**Share of S replaced by Se needed to reach a target band gap for Na2S (antifluorite)**

Using Quantum ESPRESSO 7.5 with PBEsol, we look for the share of S replaced by Se at which the band gap of Na2S (antifluorite) comes to 1.979 eV, to within 0.020 eV. At settings other than 0, 25, 50, 75 and 100 %, no runs can be done.

The search begins at 25 %, with a result of 2.275 eV. With the value above target and no direction yet known, a run at 50 % follows and yields 2.147 eV. A straight line through the last two runs reaches the target at about 83 %. The nearest available setting, 75 %, gives 2.064 eV. Still short of the target, so the search continues to 100 %: 1.986 eV. This falls within the tolerance, so the search for 1.979 eV ends with four runs.